Finding the biaxial strain in the (001) plane that sets the mean nearest-neighbour distance of Mn3Ni2AgP3 (Amm2)

We look for the biaxial strain in the (001) plane at which Mn3Ni2AgP3 (Amm2) has a mean nearest-neighbour distance of 2.258 Å. A deviation of up to 0.001 Å is accepted. Each run is a PBEsol calculation with Quantum ESPRESSO 7.5. Runs are only possible at -1.6, -0.8, 0, +0.8 and +1.6 %.

The first run, at −1.6 %, gives 2.245 Å. The last result is too low. The relevant physics is that stretching a crystal usually moves its atoms apart. 0 % lies on the side this suggests. Its result is 2.253 Å.

A linear estimate from the last two points puts the target near +1.00 %. We run +0.8 %, the closest setting. It gives 2.258 Å. This value is close enough to the target of 2.258 Å. The search took three runs.